### Sr2ZrO4 (I4/mmm): setting the minimum direct gap by biaxial strain in the (001) plane

We look for the biaxial strain in the (001) plane that brings the minimum direct gap of Sr2ZrO4 (I4/mmm) to 4.09 eV (tolerance 0.02 eV), calculating with r2SCAN in GPAW. Runs are only possible at the settings -4.5, -3, -1.5 and 0 %.

Starting at 0 %, the result is 3.93 eV. -3 % is tried next and gives 4.23 eV. It was the only direction left, because the first run used an extreme setting and its value was too low. A straight line through the last two runs reaches the target at about -1.6 %. The nearest available setting is -1.5 %, which gives 4.08 eV. That is close enough to the target of 4.09 eV, and no further runs are needed.

The runs discussed on this page are summarised in the table below, in the order they were made.

```
strain (%)  minimum direct gap (eV)
0                              3.93
-3                             4.23
-1.5                           4.08
```